Selection by cohesive energy from crystals with the zinc-blende structure

This section searches 10 crystals with the zinc-blende structure for a cohesive energy of 3.821 eV/atom ± 0.070 eV/atom. Calculations use Hartree-Fock in VASP, one candidate at a time. Structure relaxation was carried out with AFQMC prior to the calculations reported here. The candidates and their known mean atomic mass:

```
candidate,mean atomic mass (u)
BP,20.9
CdSe,95.7
AlN,20.5
ZnS,48.7
GeC,42.3
BeS,20.5
SiGe,50.4
BeO,12.5
MgSe,51.6
MgS,28.2
```

Earlier results for crystals with the zinc-blende structure show that those with a higher mean atomic mass mostly have a lower cohesive energy. This guides the choice of candidates.

1. For GeC, the first candidate, the calculation gives 3.367 eV/atom.
2. Below target. A candidate with a lower mean atomic mass is taken: MgS, mean atomic mass = 28.2 u, giving 2.898 eV/atom.
3. For MgS, the deviation from the target increased despite the trend in mean atomic mass. The rule of thumb does not hold in every case. Since the value is below the target, BeO is chosen for its lower mean atomic mass (12.5 u). Result: 4.704 eV/atom.
4. The value is too high. BP, whose mean atomic mass is higher at 20.9 u, is calculated next and gives 3.402 eV/atom.
5. This is too low, so a crystal with a lower mean atomic mass is next: AlN, with 20.5 u. It gives 3.828 eV/atom.

This is the crystal being searched for, and the search ends.